### Which biaxial strain in the (0001) plane brings the minimum direct gap of Sb2Te2S (R3m) to a set value?

Which biaxial strain in the (0001) plane gives Sb2Te2S (R3m) a minimum direct gap of 0.238 eV, to within 0.006 eV? Runs with LDA in CP2K 2026.2 settle the question. Only the settings -0.5, 0, +0.5 and +1 % are available for runs.

The search begins at 0 %, which gives 0.280 eV. That is too high, and one run does not show which way to go, so the second run uses +0.5 %. It gives 0.251 eV. The last step went the right way but not far enough, so the next run goes further, to +1 %. It gives 0.222 eV. None of the available settings works. The results for +0.5 % and +1 % enclose the target of 0.238 eV, and both lie outside the tolerance. Of the two, +0.5 % comes closest with 0.251 eV. A linear estimate places the target at about +0.72 %.